At which strain along [100] under uniaxial stress does the density of K2TaNbO6 (P4/mmm) reach 5.958 g/cm³, within 0.009 g/cm³? We answer this with calculations using LDA in the unnamed code. Runs are available at 0, +1.5, +3 and +4.5 % and at no other settings.

Starting at 0 %, the calculation returns 6.024 g/cm³.

Our current value is too high. Because stretching a crystal usually lowers its density, the next run uses +3 %, and the result is 5.897 g/cm³.

Drawing a straight line through the last two results, we expect the target near +1.6 %. We run at +1.5 %, the closest setting we can use, and get 5.960 g/cm³.

This is close enough: +1.5 % gives 5.960 g/cm³, so the target of 5.958 g/cm³ is met after three runs.